**Search for the pressure that gives TiPtSe4 (P2/m) a target lattice parameter a**

The search concerns TiPtSe4 (P2/m): which pressure gives a lattice parameter a of 5.396 Å, within 0.030 Å? It is carried out with r2SCAN+D3(BJ) in VASP 6.6.1. Runs are restricted to the settings 0, 2, 4 and 8 GPa.

At 0 GPa, the first result is 5.919 Å. The value so far is too high. Since pressure usually shortens the lattice parameters, 4 GPa was run next. It gave 5.553 Å.

The step went the right way and fell short, so 8 GPa is tried next. It gives 5.398 Å. The target is reached within the tolerance, and the search is stopped.

A summary of every run is given below, in the order of execution.

| pressure (GPa) | a (Å) |
|---|---|
| 0 | 5.919 |
| 4 | 5.553 |
| 8 | 5.398 |